Which of these 11 crystals that contain titanium has a formation energy of -2.67 eV/atom, give or take 0.10 eV/atom? We go through them one by one, computing the formation energy with vdW-DF-cx in SIESTA.

Here is the mean nearest-neighbour distance for each candidate, taken from earlier calculations:

```
candidate,structure,mean nearest-neighbour distance (Å)
TiTaSi2,Cmmm,2.5752
TiPd3Si3Ge,Pm,2.5076
CaTiCl2O2,Pmm2,2.1919
TiCu4W3,I4mm,2.5770
Ti2GeO6,C222,1.7802
TiTaPb2O6,P4/mmm,2.1436
TiCu,WC type,2.6553
SrTi2PbO6,P4/mmm,2.1182
HfTi2MoN4,P3m1,2.1412
ZrTiH2,Pm,1.9087
ZrHfTi2N2,P2_1,2.1340
```

What guides the choice is a trend in earlier results for crystals that contain titanium: where the mean nearest-neighbour distance is larger, the formation energy is mostly higher too. The first candidate is ZrHfTi2N2, with a formation energy of -1.55 eV/atom. The value lies above the target. A crystal with a smaller mean nearest-neighbour distance should help, so ZrTiH2 (1.9087 Å) is next, giving -0.45 eV/atom. Contrary to the rule of thumb, ZrTiH2 ends up further from the target. Clearly more than the mean nearest-neighbour distance matters, but the search continues. We're above the target, so we pick Ti2GeO6, whose mean nearest-neighbour distance of 1.7802 Å is smaller. That gives -2.68 eV/atom. That matches the target of -2.67 eV/atom, so this is the crystal the search was after.